The target is a lattice parameter a of 4.4714 Å for Sc3InB (Pm-3m), within 0.0100 Å, and the setting to find is the pressure. The runs used CHGNet 0.3.0 in the chgnet package. We can only run the calculations at 0, 3, 6 and 12 GPa.

The first run, at 0 GPa, gives 4.6655 Å.
The value so far is too high. Since pressure usually shortens the lattice parameters, the next run was 6 GPa, which gave 4.5538 Å.
From a straight line through the last two points, the target falls at about 10.4 GPa. At 12 GPa, the nearest setting, the result is 4.4752 Å.
That is within the tolerance of the target, so the search ends here.